### Screening crystals of space group I-4m2 for a target band gap

Out of 9 crystals of space group I-4m2, we want the one with a band gap of 1.803 eV, within 0.100 eV. Calculations use r2SCAN in GPAW and treat one candidate at a time. The structures used here were not relaxed with the same method: they had been relaxed with PBEsol beforehand. For each candidate we already have the mean atomic mass, which is shown here.

```
candidate  mean atomic mass (u)
AlGa2N3                   34.74
Ga2InAs3                  79.84
LaNbSi2O8                 34.66
HfTiNiSi2                 68.24
TaCoNiSi2                 70.95
TaAlGa2                   86.84
Al3As2P                   43.63
HgTe                     164.09
Cd3Te2S                  104.08
```

In earlier work on crystals of space group I-4m2, crystals with a higher mean atomic mass mostly had a smaller band gap. We rely on this trend, within crystals of space group I-4m2, to pick the next candidate. The first candidate is Cd3Te2S, and its band gap comes out as 1.056 eV. The result is below target, so Ga2InAs3, with a lower mean atomic mass of 79.84 u, is next. It gives 0.543 eV. The value for Ga2InAs3 departs from the target, contrary to the guide. The mean atomic mass is evidently not the only thing that matters, so we keep searching. With the value too low, the next choice is LaNbSi2O8, which has a lower mean atomic mass of 34.66 u and gives 2.732 eV. Fitting a straight line to the last two results points to a mean atomic mass of about 53.83 u. The nearest candidate left is Al3As2P with 43.63 u, and we find 1.810 eV. We have found the crystal we were looking for, after four runs.